Finding the biaxial strain in the (001) plane that gives Si3Sn (Fmm2) a chosen volume per atom

The question: at which biaxial strain in the (001) plane does the volume per atom of Si3Sn (Fmm2) reach 25.10 Å³, within 0.02 Å³? Calculations with MACE-MPA-0 in MACE answer it. Only the settings -0.5, 0, +0.5 and +1 % are open to us.

The first run, at +1 %, gives 25.43 Å³. So far the value is too high. We know that stretching a crystal usually gives it more volume. The search therefore moves to 0 %. The result is 25.21 Å³. Fitting a straight line to the last two runs gives about -0.50 %. So the next run is at -0.5 %. It gives 25.09 Å³. The target was 25.10 Å³. This result lies within the tolerance, so we stop after three runs.

The runs above are summarized in the table below. They appear in the order in which they were made.

| strain (%) | volume per atom (Å³) |
|---|---|
| 1 | 25.43 |
| 0 | 25.21 |
| -0.5 | 25.09 |